Which strain along [010] under uniaxial stress gives WMoO4 (Cmmm) a volume per atom of 10.914 Å³, to within 0.010 Å³? Runs with r2SCAN in the unnamed plane-wave code settle the question. You can run the calculation only at -1.5, -0.75, 0, +0.75 and +1.5 %.

The search begins at 0 %, which gives 10.966 Å³. So far the result is too high. We know that stretching a crystal usually gives it more volume. This tells us which side to search, and the next run uses -1.5 %, which gives 10.859 Å³. Drawing a straight line through the last two results puts the target near -0.73 %. The run at -0.75 %, the nearest setting, gives 10.910 Å³. This lies within the tolerance, so the search stops.